Finding a target band gap among crystals that contain hafnium

We look for a crystal with a band gap of 2.6 eV within 0.1 eV among 9 crystals that contain hafnium. Each candidate gets its own vdW-DF-C09 calculation in SIESTA. The structures come from a prior relaxation with r2SCAN.

Each candidate comes with a known mean atomic mass, listed below.

| candidate | structure | mean atomic mass (u) |
|---|---|---|
| BaHfAl2O6 | R32 | 46.58 |
| HfSiO4 | I4_1/amd | 45.10 |
| HfSn3O8 | Pmmm | 55.22 |
| Zr2HfSiO8 | C2/m | 43.08 |
| Ba2HfTiO6 | P4/mmm | 59.70 |
| ZrHfTaNb2N5 | Imm2 | 70.65 |
| BaSrHfTiO6 | Pmmm | 54.73 |
| Hf3TiAl2C2 | P3m1 | 82.67 |
| HfWN2 | P-6m2 | 97.59 |

Earlier results for crystals that contain hafnium show that those with a higher mean atomic mass mostly have a smaller band gap. We use this to guide the choice.

1. We start with BaSrHfTiO6, which gives 2.3 eV.
2. Too low, so we turn to a lower mean atomic mass and pick HfSiO4 (45.10 u). The result is 5.2 eV.
3. We need a higher mean atomic mass and take BaHfAl2O6, with 46.58 u. It returns 3.2 eV.

The results so far and the search rule put the mean atomic mass of the wanted crystal between 46.58 u and 54.73 u. No untried candidate falls in that range, so the search ends without a match. The closest result belongs to BaSrHfTiO6, with 2.3 eV.